### Selection among crystals of three elements by density

Among 12 crystals of three elements, one with a density of 4.522 g/cm³, within 0.200 g/cm³, was searched for by calculating candidates one by one with PBEsol in SIESTA 5.4.2.

The table below lists the known mean atomic mass of each candidate.

```
candidate                   mean atomic mass (u)
LiAlCu2 (Heusler)                          40.25
MgIn2Sn (Cmmm)                             93.16
LiAlO2 (P4_12_12)                          16.48
CaLiBr3 (cubic perovskite)                 57.35
Mn2Ni9Pt (P4/mmm)                          69.43
NaNbO3 (Amm2)                              32.78
Cu4I3Br (P-43m)                            89.35
CdPbF4 (R-3m)                              65.93
ScInN2 (P-6m2)                             46.95
SrVO3 (cubic perovskite)                   37.31
Lu2MgGa (Heusler)                         110.99
Lu2Si2O7 (C2/m)                            47.10
```

Among crystals of three elements, a higher mean atomic mass has mostly gone with a higher density in earlier results. The search was guided by this relation.

Starting with LiAlO2, we obtain a density of 2.583 g/cm³.

The result falls short of the target. Moving to a higher mean atomic mass, we calculated LiAlCu2 (40.25 u) and obtained 5.462 g/cm³.

Following the linear estimate of about 32.49 u for the mean atomic mass, the next candidate was NaNbO3 (32.78 u), which yields 4.391 g/cm³.

The search among crystals stopped here, with the sought crystal identified after three runs.